The Fermi velocity of In (I4/mmm) is to be brought to 15.734 ×10⁵ m/s, within 0.010 ×10⁵ m/s. The required strain along [100] under uniaxial stress is found by runs with r2SCAN, done in the unnamed code. Only the settings 0, +1, +2 and +3 % are available for runs.

First, 0 % is tried. It gives 15.775 ×10⁵ m/s.
Too high a value was returned by the first run. That run had been made at an extreme setting. For this reason the remaining candidates all lie on one side, and +1 % is taken next. The result is 15.712 ×10⁵ m/s.
Between 0 % and +1 %, no further settings are available. The target of 15.734 ×10⁵ m/s falls between their results, but neither is within the tolerance. The closer value, 15.712 ×10⁵ m/s, is given by +1 %. By a straight line between the two results, the target would be reached at about +0.7 %.